**Crystals of two elements: a search by Fermi velocity**

We search 15 crystals of two elements for one with a Fermi velocity of 7.24 ×10⁵ m/s, allowing 0.20 ×10⁵ m/s either way. Each candidate is calculated on its own, with PBE in SIESTA. Before these calculations, the crystal structures had been relaxed with a different method, r2SCAN. We already have the mean atomic mass for all candidates, as listed here:

```
candidate,mean atomic mass (u)
SnC (WC type),65.36
AlNi (CsCl type),42.84
SiC (WC type),20.05
HfPt (Cmcm),186.79
TaAl (Cmmm),103.97
TiIn2 (I4/mmm),92.50
LaGa2 (P6/mmm),92.79
HfPd (Cmcm),142.46
AlMo (Cmmm),61.47
TiAl2 (I4/mmm),33.94
AlW (Cmmm),105.41
MgHf (Cmcm),101.40
HfAl (Cmcm),102.74
SrGa2 (P6/mmm),75.69
YGa2 (P6/mmm),76.12
```

We can use a trend seen in earlier results for crystals of two elements. Those with a higher mean atomic mass mostly have a lower Fermi velocity, which tells us where to look.

First we calculate HfAl and get a Fermi velocity of 4.75 ×10⁵ m/s.

Too low. So we look for a lower mean atomic mass and choose AlMo, at 61.47 u. Its result is 6.10 ×10⁵ m/s.

A linear estimate based on the last two results points to a mean atomic mass of about 26.62 u. We pick SiC, whose mean atomic mass of 20.05 u is nearest among the remaining crystals, and get 10.97 ×10⁵ m/s.

A straight line through the last two results puts the target at a mean atomic mass of about 51.77 u. Of the crystals left, AlNi comes nearest, with 42.84 u, and it gives 7.34 ×10⁵ m/s.

That is the crystal we wanted. The search ends here.